The task: find the biaxial strain in the (001) plane at which the mean nearest-neighbour distance of AlNi3C (Pm-3m) comes to 2.0418 Å, within 0.0020 Å. The runs use PBE in GPAW 26.7.0. For this search, the available settings are -2.25, -1.5, -0.75 and 0 %. Values in between cannot be calculated.

The first run, at -0.75 %, gives 2.0323 Å. Here the result is too low. It is known that stretching a crystal usually moves its atoms apart. Following this, we try 0 %. It yields 2.0430 Å. It meets the tolerance. In total the search took two runs. Interpolating between the runs, the value would be exactly 2.0418 Å near -0.084 %.